**Biaxial strain in the (0001) plane required for a specified effective hole mass in Al5GaN6 (P31m)**

At which biaxial strain in the (0001) plane does the effective hole mass of Al5GaN6 (P31m) come to 0.629 mₑ, within 0.002 mₑ? Calculations with PBEsol in VASP answer this. The set of permitted settings is -0.8, 0, +0.8 and +1.6 %. Runs outside this set are not possible.

The first run, at 0 %, gives 0.635 mₑ. With the value too high and no direction yet known, the next setting is +1.6 %. Result: 0.623 mₑ. A straight line through the last two runs reaches the target at about +0.80 %. The nearest available setting is +0.8 %, which gives 0.629 mₑ. This is within tolerance of the target, and the search ends.